A target formation energy among crystals that contain molybdenum

To find which of 13 crystals that contain molybdenum has a formation energy of -0.43 eV/atom within 0.03 eV/atom, we run PBE+D3(BJ) calculations in the unnamed code, one candidate at a time. Below we list the mean atomic mass, which is already available for all candidates.

```
candidate   structure  mean atomic mass (u)
MoPI           P6_3mc                  84.6
CrMoSe6            Pm                  77.7
MoSeS            P3m1                  69.0
MoS2         P6_3/mmc                  53.4
NbMoSeS3         P3m1                  60.7
NbMo3S8            Pm                  53.1
MoSeS              Cm                  69.0
TaMoTe2Se2      P-6m2                 115.0
MoSe2        P6_3/mmc                  84.6
TaMo3S8         P-6m2                  60.4
VMo3S8           Pmm2                  49.6
WMoS4           P-3m1                  68.0
WMoTe4          P-6m2                 131.7
```

For crystals that contain molybdenum, a higher mean atomic mass has mostly gone along with a higher formation energy in earlier results. That trend guides which candidate to try. First up is WMoTe4, which gives -0.17 eV/atom. Too high, so a lower mean atomic mass is called for. The next choice is TaMoTe2Se2, at 115.0 u, and it yields -0.43 eV/atom. This crystal fits the target of -0.43 eV/atom, which ends the search.